Tuning the strain normal to the plane of SrO (rock salt) by biaxial strain in the (111) plane

For SrO (rock salt), the question is which biaxial strain in the (111) plane gives a strain normal to the plane of -0.293 % within 0.070 %. Each run is a PBEsol calculation in VASP. The entries for this crystal cover -1, -0.5, +0.5 and +1 % and no other settings.

At -0.5 %, the starting point, the result is 0.351 %. The current result is too high, and a crystal that is stretched in a plane usually gets thinner across it. The search therefore moves to +1 %. This gives -0.682 %. The last two results, joined by a straight line, point to about +0.44 %. At +0.5 %, the nearest setting, the result is -0.337 %. This value is close enough to -0.293 %, so no further runs are needed. Total: three runs.

The table below gives every run in the order it was made.

```
strain (%)  normal strain (%)
-0.5                    0.351
1                      -0.682
0.5                    -0.337
```